**Picking a crystal by its Young's modulus from crystals that contain cobalt**

Suppose we need a Young's modulus of 142.6 GPa, within 5.0 GPa, and have 12 crystals that contain cobalt to choose from. Using MACE-MPA-0 in MACE, we calculate the Young's modulus of one candidate after another. Each candidate's volume per atom is known from earlier calculations and is shown below.

```json
[
  {"candidate": "TaCo8NiW2 (Pmm2)", "volume per atom (Å³)": 11.85},
  {"candidate": "Al2Tl2CoAu (R-3m)", "volume per atom (Å³)": 21.47},
  {"candidate": "HfAlCoRh (P4mm)", "volume per atom (Å³)": 14.59},
  {"candidate": "Mn3Ga2Co6Sn (P-3m1)", "volume per atom (Å³)": 12.39},
  {"candidate": "TiZnCo6C2 (P4/mmm)", "volume per atom (Å³)": 10.40},
  {"candidate": "Ti2CoNiSi2 (Pmn2_1)", "volume per atom (Å³)": 13.18},
  {"candidate": "MnCo3Ni3Pt (P-4m2)", "volume per atom (Å³)": 11.80},
  {"candidate": "FeCoPt (Imm2)", "volume per atom (Å³)": 13.16},
  {"candidate": "TaCoNi3Ge (P3m1)", "volume per atom (Å³)": 12.39},
  {"candidate": "FeCoPt2 (I-4m2)", "volume per atom (Å³)": 13.83},
  {"candidate": "TaCo4Mo (P-6m2)", "volume per atom (Å³)": 12.49},
  {"candidate": "Hf2CoAuSn2 (R3m)", "volume per atom (Å³)": 20.66}
]
```

Earlier results show a rule for crystals that contain cobalt: if the volume per atom is larger, the Young's modulus is mostly lower. The choice follows this rule.

First comes Al2Tl2CoAu: 59.1 GPa. Since the value is too low, the next candidate has a smaller volume per atom: HfAlCoRh with 14.59 Å³, giving 146.8 GPa. That is close enough to the target of 142.6 GPa, so this crystal is the answer.